# A target band gap among crystals of space group P3m1 that contain sulfur

The search covers 8 crystals of space group P3m1 that contain sulfur for a band gap of 3.22 eV, within 0.06 eV. Each candidate is run separately with mBJ in VASP. Before these calculations, the crystal structures had been relaxed with r2SCAN.

Each candidate's mean atomic mass is known beforehand and listed below.

```
candidate  mean atomic mass (u)
Zn4Te2SeS                 78.47
MgZnCd2S4                 55.34
HgPbS2                   117.98
MgZn2CdS4                 49.46
ZnPbS2                    84.17
ZnS                       48.72
CdPbS2                    95.93
Zn4CdS5                   53.42
```

Among crystals of space group P3m1 that contain sulfur, those whose mean atomic mass is higher have mostly shown a smaller band gap in earlier results. The search uses this as a guide.

The first candidate, CdPbS2, gives 2.19 eV.

The result is too low. Next comes MgZnCd2S4, whose mean atomic mass is lower (55.34 u). It gives 2.97 eV.

Since the result falls short of the target, the next candidate is chosen with a lower mean atomic mass. This is MgZn2CdS4, with a mean atomic mass of 49.46 u, and its calculation yields 3.19 eV.

The result meets the target of 3.22 eV, which ends the search with this crystal.